Here we search among crystals. There are 11 crystals of space group P-6m2 to choose from. We want a shear modulus of 39 GPa (within 3 GPa). Each calculation uses GPAW 26.7.0 with PBEsol and covers one candidate.

Each candidate's mean nearest-neighbour distance is known from earlier calculations. The table lists them.

<table>
<tr><th>candidate</th><th>mean nearest-neighbour distance (Å)</th></tr>
<tr><td>KHfPBr2</td><td>2.7102</td></tr>
<tr><td>Y4AsPSe3</td><td>2.7855</td></tr>
<tr><td>Al2NiCu</td><td>2.4813</td></tr>
<tr><td>Tl3Br2Cl</td><td>3.2182</td></tr>
<tr><td>Cs2Mg2I3Br3</td><td>2.9961</td></tr>
<tr><td>Al2CuPt</td><td>2.5768</td></tr>
<tr><td>SiSn</td><td>2.4795</td></tr>
<tr><td>NiIrRu2</td><td>2.5706</td></tr>
<tr><td>LaLuO3</td><td>2.2881</td></tr>
<tr><td>KSr2AsI2</td><td>3.2779</td></tr>
<tr><td>Mg2PCl</td><td>2.5821</td></tr>
</table>

For crystals of space group P-6m2, past results show a trend. When the mean nearest-neighbour distance is larger, the shear modulus is mostly lower. We let this guide the search.

1. We start with Cs2Mg2I3Br3. The result is 4 GPa.
2. To bring the value up, the next candidate has a smaller mean nearest-neighbour distance: KHfPBr2 (2.7102 Å). The result is 8 GPa.
3. With the result below the target, the search moved to SiSn, whose mean nearest-neighbour distance is smaller at 2.4795 Å, and obtained 37 GPa.

That is our crystal. In total we made three runs.